# Target pressure of TiC (rock salt): determination of the required biaxial strain in the plane normal to [111]

For TiC (rock salt), the biaxial strain in the plane normal to [111] giving a pressure of -5.5 GPa within 0.5 GPa is located with PBE calculations in the unnamed code. The settings available for runs are limited to -2.5, -2.08, -1.67, -1.25, -0.83, +0.42, +0.83, +1.25, +1.67, +2.08 and +2.5 %.

The calculation at +0.83 % yields -2.9 GPa.

It is known that stretching a crystal lowers the pressure in it. With the current value too high, +2.5 % was therefore chosen next, and -8.1 GPa was obtained.

From a straight line through the last two results, the target is expected at about +1.67 %. The run at +1.67 %, the nearest possible, gives -5.6 GPa.

The target of -5.5 GPa is thus met within the tolerance, and the search is concluded after three runs.